Screening crystals of space group P-62m for a target maximum zone-centre phonon frequency without LO shift

Among 12 crystals of space group P-62m, I am looking for one with a maximum zone-centre phonon frequency without LO shift of 404 cm⁻¹, within 20 cm⁻¹. I calculate the maximum zone-centre phonon frequency without LO shift one candidate at a time with MACE-MPA-0 in MACE. I start from earlier calculations, which give the mean nearest-neighbour distance for every candidate:

```
candidate    mean nearest-neighbour distance (Å)
BaLiP                                     3.0073
HfFeB                                     2.3232
SiGe5                                     2.4343
Ni6Si2Ge                                  2.3683
TiTaGe                                    2.6002
Ni6Sn2B                                   2.2812
Y3TiO6                                    2.0595
ScAgSi                                    2.6880
Zr3Al3Cu2Rh                               2.6270
ThInIr                                    2.9115
InBi5                                     3.4914
Ta2VN3                                    1.9852
```

Earlier results for crystals of space group P-62m indicate that the maximum zone-centre phonon frequency without LO shift tends to be lower when the mean nearest-neighbour distance is larger, so I chose candidates with this in mind.

I started with ScAgSi. Its maximum zone-centre phonon frequency without LO shift comes out as 299 cm⁻¹. Since the result is too low, I moved to SiGe5, whose mean nearest-neighbour distance is smaller at 2.4343 Å. The result is 392 cm⁻¹. This crystal is the one that matches the target of 404 cm⁻¹, so the search is complete.